**Finding the pressure that gives SnO (Cmc2_1) a target band gap**

Goal: a band gap of 0.97 eV (tolerance 0.01 eV) for SnO (Cmc2_1), by adjusting the pressure. Method: LDA in SIESTA 5.4.2. I took the structures from an earlier relaxation at the PBE+D3(BJ) level. In this setup, runs are possible only at 0, 0.5, 1 and 2 GPa.

I began with a run at 1 GPa, which gave 1.03 eV. The value is above the target. To find the direction, I tried 0.5 GPa, which gave 1.07 eV.

From a straight line through the last two runs I expected the target near 1.75 GPa. The run at 2 GPa, the nearest setting, gave 0.96 eV. The result lies within the tolerance of the target, so no further runs are needed.